The candidates are 14 crystals of space group P-42m, and the target is an elastic constant C13 of 77 GPa, within 4 GPa. Calculations with MACE-MPA-0 in MACE 0.3.16 treat them one at a time.

The table below lists the mean nearest-neighbour distance of every candidate, taken from earlier calculations.

```
candidate   mean nearest-neighbour distance (Å)
ZrHf2NbO8                                2.0377
Si14GePb                                 2.3981
AlGaB2As4                                2.2363
AlGaB2N4                                 1.7075
ScAl2GaN4                                1.9498
Zr2HfTiSe8                               2.6009
Si6GeSn                                  2.4232
AlGaIn2N4                                1.9902
Au8SO3                                   2.0961
AlGaIn2As4                               2.5450
Ga2FeTe4                                 2.6431
CaBe6CdS8                                2.2232
ZrHf2MoO8                                2.0608
AlGaIn2P4                                2.4493
```

For crystals of space group P-42m, earlier results link a larger mean nearest-neighbour distance with a lower elastic constant C13 in most cases, which indicates where to look next.

For ZrHf2NbO8, the first candidate, the result is 144 GPa.

This is too high, so a crystal with a larger mean nearest-neighbour distance is next: AlGaIn2P4, with 2.4493 Å. It gives 64 GPa.

Following a straight line through the two latest results, the target lies at a mean nearest-neighbour distance near 2.3824 Å, so Si14GePb (2.3981 Å), the nearest remaining candidate, is tried and gives 59 GPa.

With Si14GePb, the result moved the wrong way, a sign that the mean nearest-neighbour distance does not determine everything. The search proceeds nonetheless. With the result below the target, the search moves to a smaller mean nearest-neighbour distance and takes AlGaB2As4 (2.2363 Å), which gives 64 GPa.

The next candidate, Au8SO3, has a smaller mean nearest-neighbour distance of 2.0961 Å, chosen because the last result was too low. Its result is 72 GPa.

Since the result falls short of the target, the next choice is ZrHf2MoO8, whose mean nearest-neighbour distance of 2.0608 Å is smaller. It yields 77 GPa.

This is the crystal sought, and the search ends.